The question is at which pressure the Fermi velocity of Pt (fcc) reaches 4.446 ×10⁵ m/s, within 0.010 ×10⁵ m/s. I answered it with calculations using PBEsol in GPAW 26.7.0. Settings other than 0, 3, 6 and 12 GPa could not be run, so only those values are covered.

The first run, at 3 GPa, gives 4.380 ×10⁵ m/s.

That is too low, and one run doesn't show which way to go, so the second run is at 12 GPa. It gives 4.560 ×10⁵ m/s.

Drawing a straight line through the last two points puts the target near 6.3 GPa. At 6 GPa, the closest setting available, the result is 4.442 ×10⁵ m/s.

Close enough: the result is within tolerance, and three runs were needed in total.